Using PET-OMat-S in UPET 0.3.1, we calculate the bulk modulus of 11 crystals of space group P-3m1 that contain silicon one at a time until one reaches 145.0 GPa, within 3.0 GPa. The next table collects the formation energy for each candidate, as found in earlier calculations.

```
candidate,formation energy (eV/atom)
VCo2Si6,-0.32
MnCo2RuSi2,-0.48
Hf5TaSi2C4,-0.86
Ti3MoSi2,-0.56
TaV5Si2C4,-0.56
Zr5TaSi2C4,-0.83
CoIr2Si6,-0.46
Ni7RuSi4,-0.48
Co2PdSi6,-0.38
Al2PdSi2,-0.07
Ti5TaSi2C4,-0.85
```

The choice follows a trend seen in earlier results for crystals of space group P-3m1 that contain silicon. Those with a higher formation energy mostly have a lower bulk modulus.

For Ti5TaSi2C4, our first candidate, the bulk modulus is 192.7 GPa.

That is too high, so we turn to a crystal with a higher formation energy: TaV5Si2C4, with -0.56 eV/atom. It gives 217.6 GPa.

Against the rule of thumb, TaV5Si2C4 leaves us further from the target, which shows the limits of the formation energy as a guide. We need a lower value, so we choose Al2PdSi2, with a higher formation energy of -0.07 eV/atom. Its result is 88.5 GPa.

Linear estimate: a formation energy of about -0.28 eV/atom. Among the remaining crystals, VCo2Si6 (-0.32 eV/atom) comes nearest, and its result is 143.9 GPa.

That value matches the target, 145.0 GPa, and the search ends after four runs.